### Search over strain along [001] under uniaxial stress for a target mean nearest-neighbour distance in CoNi3 (I4/mmm)

For CoNi3 (I4/mmm), runs with PBEsol in VASP search for the strain along [001] under uniaxial stress that brings the mean nearest-neighbour distance to 2.4248 Å, within 0.0010 Å. Sampling is restricted to 0, +1, +2 and +3 %, with nothing in between.

At 0 %, the first run gives 2.4407 Å.

Starting from an extreme setting gave a value that was too high. That leaves settings on one side only, and +1 % comes next, with a result of 2.4322 Å.

Drawing a straight line through the last two points puts the target near +1.9 %, so +2 % comes next and gives 2.4242 Å.

This falls within the tolerance, so the search for 2.4248 Å ends with three runs.